For 13 crystals of three elements, the minimum direct gap is computed one by one with mBJ using VASP 6.6.1, until a value of 6.00 eV within 0.20 eV is found. Prior to these calculations, all structures were relaxed using PBEsol. The following table gives the mean atomic mass, already known, for every candidate.

```
candidate,structure,mean atomic mass (u)
MgAl2O4,Imma,20
Ga5CuSe8,P-42m,75
HfWO5,Pmma,63
Ag3AuS2,Ibam,97
ZrTiO4,R-3m,34
ZrSiC2,R3m,36
ZnCd4Te5,R3m,115
AlGa4As5,I-4,68
Mg5ZnSe6,Cmmm,55
Zn3Te2S,C222,81
ScAlO3,R3c,24
GaAlN2,P-4m2,31
YScO3,P3m1,36
```

Among crystals of three elements, those with a higher mean atomic mass have mostly been found to have a smaller minimum direct gap. The choice is guided accordingly. The first candidate is Ga5CuSe8, and its minimum direct gap comes out as 1.17 eV. Too low a value calls for a lower mean atomic mass, and MgAl2O4, with 20 u, is calculated next, yielding 6.66 eV. By a straight line through the last two points, the target lies near a mean atomic mass of 27 u. ScAlO3, with 24 u, comes closest and gives 6.03 eV. The target, 6.00 eV, is met by this crystal, which is therefore the one sought.